A volume per atom of 21.45 Å³, to within 0.60 Å³, is sought among 11 crystals that contain indium. One candidate at a time is calculated with PBE in GPAW 26.7.0.

For each candidate, the mean atomic mass is available in advance, as shown below.

```
candidate    structure  mean atomic mass (u)
In8Sb3P5            Pm                 89.92
InNiCuAg         F-43m                 86.23
InCd3As2P        P-6m2                 90.41
In2CuAgSe4        Aem2                 89.62
AlIn3SbAsP2       Ima2                 78.76
Al2In3N5           R3m                 46.85
In2CuAg3Sn2         Pm                106.78
Zn3InAs2P        P-6m2                 70.25
Sc2AlInO6           R3                 32.77
InCuO             Cmme                 64.79
In3Cd         P6_3/mmc                114.22
```

For crystals that contain indium, a larger volume per atom has mostly been found together with a higher mean atomic mass in earlier results, and candidates are chosen on this basis.

The first candidate is In8Sb3P5, and its volume per atom comes out as 29.75 Å³. Too high a value calls for a lower mean atomic mass, and InCuO, with 64.79 u, is calculated next, yielding 18.66 Å³. A straight line through the last two results puts the target at a mean atomic mass of about 71.11 u. Of the candidates left, Zn3InAs2P comes nearest, at 70.25 u. It gives 21.50 Å³. The crystal looked for is thus identified, its result matching the target of 21.45 Å³.